NiPdSi2 (P2_1/m): biaxial strain in the (001) plane required for a given volume per atom

Problem: at which biaxial strain in the (001) plane does the volume per atom of NiPdSi2 (P2_1/m) reach 13.57 Å³, within 0.02 Å³? Calculations with PBE in the unnamed plane-wave code answer this. The set of settings for which results can be obtained is limited to -1, 0, +1 and +2 %.

At 0 %, the first run yields 13.69 Å³.

The value so far is too high. Since stretching a crystal usually gives it more volume, the next run uses -1 %. It gives 13.56 Å³. The tolerance is met, so no further run is needed.